### BaHf2PbO6 (P4/mmm): adjusting the pressure to obtain a set mean nearest-neighbour distance

The question was at which pressure BaHf2PbO6 (P4/mmm) would have a mean nearest-neighbour distance of 2.2112 Å, to within 0.0010 Å. Calculations with PBEsol in VASP were used to answer it. Calculations could be done only for the settings 0, 2.5, 5 and 7.5 GPa, and no values between or beyond these were available.

The first run, at 0 GPa, gave 2.2311 Å. At this point the value was too high. From physics, pressure usually brings the atoms closer together. Following this, 2.5 GPa was run next and gave 2.2210 Å. The last two runs, joined by a straight line, pointed to about 4.9 GPa. Since the nearest available setting was 5 GPa, the run was made there. It gave 2.2116 Å. The result was within the tolerance, and the search ended here after three runs.